The question is which of 13 crystals that contain aluminium reaches a minimum direct gap of 5.4 eV, to within 0.2 eV. Each candidate is calculated separately with LDA, using SIESTA. Before these calculations, the structures had been relaxed with PBEsol, which is a different method.

For every candidate, the mean atomic mass is already known. It is listed in the table below.

```
candidate,structure,mean atomic mass (u)
SrZrAl2O6,Imm2,32.9
Sc4AlInN6,Pm,33.8
ScAlInN3,P3m1,38.1
MgAl2O4,spinel,20.3
Al2Ga3InN6,P3m1,38.5
AlBO3,R-3c,17.2
AlGaInAs3,Imm2,72.7
Al4GaSb5,R3m,78.6
ScAlO3,R-3c,24.0
InAlN2,R-3m,42.5
TaAlO4,Pbcn,45.3
CaZrAl2O6,Imm2,28.1
Al2AsP,P-4m2,40.0
```

Earlier results for crystals that contain aluminium show that those with a higher mean atomic mass mostly have a smaller minimum direct gap. This rule guides the choice of the next candidate.

1. The first candidate is ScAlInN3. Its minimum direct gap comes out as 2.1 eV.
2. The value is short of the target, so a crystal with a lower mean atomic mass comes next. For AlBO3, with 17.2 u, the result is 5.8 eV.
3. Linear estimate: a mean atomic mass of about 19.5 u. Nearest candidate left: MgAl2O4, with 20.3 u. Result: 5.3 eV.

The result lies within the tolerance around the target, which makes this crystal the answer to the search.